# A target volume per atom among crystals that contain sodium

The aim of this search is to find which of 14 crystals that contain sodium has a volume per atom of 39.19 Å³, within 0.90 Å³. The volume per atom is calculated with PBE in the unnamed plane-wave code for one candidate at a time.

The table below lists the candidates together with their mean atomic mass, which is already known.

\begin{tabular}{lr}
\hline
candidate & mean atomic mass (u) \\
\hline
Na3Sc (P4/mmm) & 28.48 \\
NaS6 (Fm-3m) & 30.76 \\
NaBe2 (P4/mmm) & 13.67 \\
Na2HgH4 (F-43m) & 35.80 \\
NaCl (P-62m) & 29.22 \\
NaZr4 (Pm-3m) & 77.58 \\
Na3Al (Fm-3m) & 23.99 \\
Na3GaC (P6\_3/mmc) & 30.14 \\
NaB2 (F-43m) & 14.87 \\
Na3TlCl4 (Im-3m) & 51.89 \\
NaI2 (fluorite) & 92.26 \\
Na4Au (I422) & 57.79 \\
NaF (Fdd2) & 20.99 \\
NaH3 (P6\_3/mmc) & 6.50 \\
\hline
\end{tabular}

Earlier results for crystals that contain sodium indicate that a higher mean atomic mass mostly goes together with a larger volume per atom. The choice of candidates was based on this.

Starting with Na3Al, the calculated volume per atom is 28.16 Å³. As this is below the target, the next candidate is Na4Au, whose mean atomic mass of 57.79 u is higher. Its calculation yields 31.47 Å³. With the result too low, NaZr4 is chosen next for its higher mean atomic mass of 77.58 u. It gives 25.04 Å³. Against the rule of thumb, NaZr4 lies further from the target than the previous candidate. Evidently the mean atomic mass is not all that counts, and further candidates are considered. With the result too low, NaI2 is chosen next for its higher mean atomic mass of 92.26 u. It gives 38.89 Å³. This crystal therefore meets the target of 39.19 Å³, and no further candidates need to be examined.